Of 11 crystals of space group P4/mmm, the one whose maximum zone-centre phonon frequency without LO shift equals 703.0 cm⁻¹ to within 20.0 cm⁻¹ is to be identified. Calculations are done singly, with PBEsol using GPAW. For all candidates, the mean atomic mass is available in advance. The values are as follows.

```
candidate  mean atomic mass (u)
NbAg2Rh                  102.89
HfTiGe2                   92.90
TiAl5Rh                   40.81
TiVSi2                    38.74
ZrHfC2                    73.43
TiVC2                     30.71
TaCo2Ru                   99.97
Cs2TaNbO6                 63.57
TaAlCo2                   81.45
CsTlF2                    93.82
TiTaW2Mo4                122.54
```

For crystals of space group P4/mmm, previous results indicate that the maximum zone-centre phonon frequency without LO shift is mostly lower when the mean atomic mass is higher. This is used to order the candidates. For ZrHfC2, the first candidate, the calculation gave 563.4 cm⁻¹. The value lies below the target. The next calculation was for TiAl5Rh, which has a lower mean atomic mass (40.81 u), and the result was 363.6 cm⁻¹. The rule of thumb did not hold for TiAl5Rh, whose result lies further from the target. The mean atomic mass alone is not decisive, so the search proceeds. As the value is too low, the search moved to a lower mean atomic mass, choosing TiVC2 (30.71 u). The calculation gave 689.3 cm⁻¹. The result matches the target of 703.0 cm⁻¹, so this is the crystal that was looked for. The search took three runs.